At which biaxial strain in the (0001) plane does the mean nearest-neighbour distance of WS2 (P6_3/mmc) come to 2.382 Å, within 0.001 Å? This is answered with LDA in Quantum ESPRESSO. The available runs are limited to -2.4, -1.2, 0, +1.2 and +2.4 %.

At +2.4 %, the first run gives 2.405 Å. So far the value is too high. It is known that stretching a crystal usually moves its atoms apart. The search therefore moves to +1.2 %, which gives 2.397 Å. By a linear estimate from the last two runs, the target lies at about −1.0 %. The next run is at −1.2 %, the closest setting. It gives 2.382 Å. That is within the tolerance, so no further run is needed.